This section searches 14 films with (10-10) faces for a crystal with an ionisation energy of 5.07 eV, allowing a deviation of 0.08 eV. Calculations with PBE in SIESTA are carried out for one candidate after another. Before these calculations, the structures had been relaxed with PBEsol. The following table summarizes the band gap of the candidates, as obtained in earlier calculations.

```
candidate          crystal structure                    film  band gap (eV)
ScAl2N3(10-10)                     –  8 Å, Sc at the surface           1.94
Sc2GaN3(10-10)                 P-3m1                   5.4 Å           2.04
GaInO3(10-10)               P6_3/mmc                   5.8 Å           1.40
Al2BN3(10-10)                      –   8 Å, B at the surface           3.35
BaP2C(10-10)                    R-3m                   7.5 Å           1.11
MgTe(10-10)                 wurtzite                   4.0 Å           3.13
SiGe(10-10)                 wurtzite        13.6 Å, H-capped           0.80
GaN(10-10)                  wurtzite                   5.5 Å           2.05
ScAl2Ga3N6(10-10)               P31m                   4.8 Å           1.78
ScInN2(10-10)                   R-3m                   3.8 Å           0.55
PtTe2(10-10)               CdI2 type                   3.5 Å           0.47
ScAlN2(10-10)                   R-3m                   3.5 Å           1.77
CuH(10-10)                  wurtzite                  12.2 Å           0.52
Sc2GaInO6(10-10)               P-3m1                  11.7 Å           2.05
```

Earlier results for films with (10-10) faces show that those with a larger band gap mostly have a higher ionisation energy. This guides the choice of candidates.

The first calculation is made for CuH(10-10) and yields 4.40 eV. The value falls short of the target. The next choice is BaP2C(10-10), which has a larger band gap of 1.11 eV, and the calculation gives 4.17 eV. The value for BaP2C(10-10) runs against the expected trend and lies further from the target. Other factors besides the band gap play a part, and the search continues. Since the result is below the target, a crystal with a larger band gap is chosen next. This is Sc2GaN3(10-10), whose band gap is 2.04 eV, and its result is 5.06 eV. Since this result is within the tolerance of the target value, the search among the candidates is complete.